To find the pressure giving ZrSiSe4 (P-4m2) a mean nearest-neighbour distance of 2.5143 Å (tolerance 0.0010 Å), a series of PBEsol calculations was run in VASP. Calculations are available only at the following settings: 0, 1, 2 and 4 GPa.

At 1 GPa, the calculated value is 2.5338 Å. Pressure usually brings the atoms closer together, and the value so far is too high. The next run accordingly uses 2 GPa and yields 2.5270 Å.

A straight line through the last two runs reaches the target at about 3.9 GPa. The nearest available setting is 4 GPa, which gives 2.5143 Å. This meets the target of 2.5143 Å within the tolerance, and the search stops here.

The runs described above are listed below in the order in which they were performed.

| pressure (GPa) | mean nearest-neighbour distance (Å) |
|---|---|
| 1 | 2.5338 |
| 2 | 2.5270 |
| 4 | 2.5143 |